The aim here is to find the strain along [100] under uniaxial stress at which ZrTi4N5 (I4/m) has a mean nearest-neighbour distance of 2.0825 Å to within 0.0020 Å. We address this with MACE-MPA-0 in MACE 0.3.16. Runs are available at -4.5, -3, -1.5 and 0 % and at no other settings.

Our first calculation was done at 0 %. It yields 2.0988 Å. The value so far is too high. Since stretching a crystal usually moves its atoms apart, the next run moved to -1.5 %, which gave 2.0931 Å.

From a straight line through the last pair of results, the target should be reached near -4.3 %. The nearest setting available to us is -4.5 %, and it yields 2.0611 Å. The linear estimate based on the last two runs is about -2.5 %. Running at -3 %, the nearest setting on offer, gives 2.0826 Å. This is within the tolerance of the target value, so the search ends here after four runs.